The task: find, among 16 films with (001) faces, a crystal whose ionisation energy comes within 0.1 eV of 5.0 eV. GPAW computes one candidate after the other with PBEsol. From earlier calculations, the mean nearest-neighbour distance of each candidate is known. The values are as follows.

<table>
<tr><th>candidate</th><th>crystal structure</th><th>film</th><th>mean nearest-neighbour distance (Å)</th></tr>
<tr><td>BaI2(001)</td><td>Pnma</td><td>5.3 Å</td><td>3.425</td></tr>
<tr><td>ZrGeO4(001)</td><td>I4_1/a</td><td>10.5 Å</td><td>1.844</td></tr>
<tr><td>SrCa2O3(001)</td><td>–</td><td>14 Å, Sr at the surface</td><td>2.386</td></tr>
<tr><td>KAuCl2(001)</td><td>–</td><td>12 Å, Au at the surface</td><td>2.672</td></tr>
<tr><td>NaCl(001)</td><td>rock salt</td><td>5.6 Å</td><td>2.766</td></tr>
<tr><td>RbAg2Br3(001)</td><td>–</td><td>10 Å, Ag at the surface</td><td>2.921</td></tr>
<tr><td>KBrO4(001)</td><td>I4_1/a</td><td>6.5 Å</td><td>1.843</td></tr>
<tr><td>NaAsBrF5(001)</td><td>–</td><td>8 Å, Br at the surface</td><td>1.909</td></tr>
<tr><td>HfO2(001)</td><td>Pbca</td><td>10.1 Å</td><td>2.046</td></tr>
<tr><td>TiWO4(001)</td><td>P2_1/c</td><td>4.9 Å</td><td>1.869</td></tr>
<tr><td>Ir2SbAsS2(001)</td><td>P2_1</td><td>17.7 Å</td><td>2.373</td></tr>
<tr><td>TiO2(001)</td><td>Pnma</td><td>4.5 Å</td><td>1.852</td></tr>
<tr><td>SiGeO4(001)</td><td>C2</td><td>6.3 Å</td><td>1.641</td></tr>
<tr><td>TiGeO4(001)</td><td>P2_1/c</td><td>9.8 Å</td><td>1.846</td></tr>
<tr><td>Na4ZnCdS4(001)</td><td>I222</td><td>5.4 Å</td><td>2.574</td></tr>
<tr><td>PbTe(001)</td><td>rock salt</td><td>6.4 Å</td><td>2.986</td></tr>
</table>

The search draws on a trend in earlier results for films with (001) faces. Those with a larger mean nearest-neighbour distance mostly show a lower ionisation energy.

First up is TiGeO4(001), yielding 6.9 eV.

To bring the value down, we try Na4ZnCdS4(001), with a mean nearest-neighbour distance of 2.574 Å, which is larger. It returns 4.8 eV.

A linear estimate from the last two results points to a mean nearest-neighbour distance near 2.505 Å. The closest candidate left is SrCa2O3(001), at 2.386 Å, which yields 3.0 eV.

The value for SrCa2O3(001) moves the wrong way. Other factors besides the mean nearest-neighbour distance are at work, so we keep searching. To raise the value, we try TiO2(001), with a mean nearest-neighbour distance of 1.852 Å, which is smaller. It returns 6.4 eV.

The last two results, joined by a straight line, suggest a mean nearest-neighbour distance of about 2.072 Å. Among those left, HfO2(001) (2.046 Å) fits best. Its result is 7.2 eV.

Against expectation, HfO2(001) takes the result further from the target. The mean nearest-neighbour distance clearly does not settle everything, and the search goes on. To bring the value down, we try Ir2SbAsS2(001), with a mean nearest-neighbour distance of 2.373 Å, which is larger. It returns 5.0 eV.

The result meets the target of 5.0 eV, so this crystal is the answer.